Adjusting the strain along [0001] under uniaxial stress to set the volume per atom of ScAlGaInO6 (R3)

Calculations with PBEsol in VASP were made to find at which strain along [0001] under uniaxial stress the volume per atom of ScAlGaInO6 (R3) would come to 10.655 Å³, with a tolerance of 0.008 Å³. Only the settings -0.75, 0, +0.75 and +1.5 % were open to calculation.

A first run was made at 0 %. It gave 10.589 Å³. So far the result had been too low. It is known that stretching a crystal usually gives it more volume. The search therefore moved to +0.75 %, and this gave 10.630 Å³. A straight line through the two most recent runs met the target at roughly +1.21 %. Since +1.5 % was the nearest available setting, it was taken next. It gave 10.672 Å³. No setting met the tolerance. The target of 10.655 Å³ fell between the results for the adjacent settings +0.75 % and +1.5 %, of which +1.5 % came closer with 10.672 Å³. Linear interpolation placed the target at about +1.20 %.